We seek a crystal among 14 crystals of space group P-4m2 with a heat capacity at 300 K of 17.89 J/(K·mol of atoms), within 0.30 J/(K·mol of atoms). The heat capacity at 300 K is computed for one candidate at a time. The calculations use PBEsol in VASP 6.6.1.

Each candidate's mean nearest-neighbour distance was calculated before. The values are listed here.

```
candidate  mean nearest-neighbour distance (Å)
AlBP2                                     2.11
ZnHgS2                                    2.39
MgZnSe2                                   2.48
Cu2ICl                                    2.39
Al2PN                                     2.06
GaInSb2                                   2.71
ZnBeS2                                    2.17
InBSb2                                    2.47
B2PN                                      1.73
InBP2                                     2.17
InAlSb2                                   2.72
InBN2                                     1.78
MgCdTe2                                   2.79
InBAs2                                    2.27
```

For crystals of space group P-4m2, mean nearest-neighbour distances and heat capacities at 300 K mostly rise together in earlier results. So a larger mean nearest-neighbour distance points to a higher heat capacity at 300 K. The choice follows this rule.

1. We start with B2PN. The result is 13.04 J/(K·mol of atoms).
2. The value falls short of the target. We pick a larger mean nearest-neighbour distance. InBP2 has 2.17 Å and yields 20.20 J/(K·mol of atoms).
3. The last two results define a straight line. It reaches the target at a mean nearest-neighbour distance of roughly 2.03 Å. The nearest candidate left is Al2PN, at 2.06 Å, which gives 19.03 J/(K·mol of atoms).
4. This is too high. So a crystal with a smaller mean nearest-neighbour distance comes next. That is InBN2, with a mean nearest-neighbour distance of 1.78 Å. It gives 16.20 J/(K·mol of atoms).

Final step: no candidate qualifies. The results so far call for a mean nearest-neighbour distance between 1.78 Å and 2.06 Å. The search rule points to the same range. None of the candidates not yet tried lies there. Of all four runs, the closest result was 19.03 J/(K·mol of atoms), for Al2PN.